The aim of this part of the work was to locate the share of Ni replaced by Co for which the density of Ni3RuSi8 (Pm-3m) equals 5.140 g/cm³ within a tolerance of 0.007 g/cm³. The calculations were carried out with PBE in VASP 6.6.1. Since runs are possible only at 0, 33.3, 66.7 and 100 %, the answer is restricted to these values.

An initial calculation at 33.3 % yields 5.082 g/cm³. Being too low, this result called for a second run to establish the direction of change. At 66.7 %, we obtain 5.140 g/cm³. This is close enough to the target of 5.140 g/cm³ to fall within the tolerance, which ended the search.